Using GPAW 26.7.0 with HSE06@PBE, we change the biaxial strain in the (001) plane for Ba3ZrHf2O9 (P4/mmm) until its band gap lies within 0.01 eV of 5.26 eV. Geometries come from an earlier relaxation with PBEsol. The available settings are -0.5, 0, +0.5 and +1 %, and no others.

We start at 0 % and obtain 5.23 eV.

Too low. With a single point the direction is unknown, so we try +0.5 %, which gives 5.18 eV.

A linear estimate based on the last two runs gives about −0.30 %. The closest setting available is −0.5 %, with 5.26 eV.

That meets the target 5.26 eV within the tolerance. Search complete after three runs.